Which of 12 films that contain aluminium has an ionisation energy of 5.70 eV, within 0.04 eV? I calculated the ionisation energy with PBE+D3(BJ) in VASP 6.6.1, one candidate at a time. I used crystal structures that had already been relaxed with PBEsol. Earlier calculations already give the band gap of each candidate, and I have collected them in the table below.

```
candidate,crystal structure,film,band gap (eV)
Al3GaInAs5(100),Imm2,8.1 Å,0.920
Na3AlP2(001),Ibam,4.5 Å,0.722
AlInO3(10-10),P6_3/mmc,11.3 Å,1.355
Al2BSbAs2(100),Imm2,3.9 Å,1.562
AlGa2SbAs2(100),Imm2,8.3 Å,0.728
AlGaInAs3(11-20),P3m1,6.2 Å,0.340
Al4N3F3(100),C2,16.2 Å,1.677
Al4PN3(11-20),P3m1,8.2 Å,1.004
AlP(10-10),wurtzite,10.0 Å,1.822
Al2SbP(11-20),P3m1,8.2 Å,1.271
NaLiAl2Se4(110),C222_1,13.2 Å,2.445
AlIn2As3(100),Imm2,6.3 Å,0.402
```

In earlier results for films that contain aluminium, a larger band gap is mostly paired with a higher ionisation energy. I used that pattern to decide which candidate to try. I started with Al3GaInAs5(100), which gives 5.03 eV. The result is below the target, so I picked AlInO3(10-10), whose band gap is larger at 1.355 eV. It gives 5.57 eV. The linear estimate from the last two results is a band gap of about 1.460 eV. Al2BSbAs2(100), with 1.562 eV, is nearest among those left and gives 5.36 eV. The result for Al2BSbAs2(100) moved away from the target, against the rule of thumb, so the band gap is not all that counts. I carried on with the search. Falling short of the target, I turned to a crystal with a larger band gap, AlP(10-10) at 1.822 eV. It gives 5.70 eV. So this is the crystal the search was meant to find.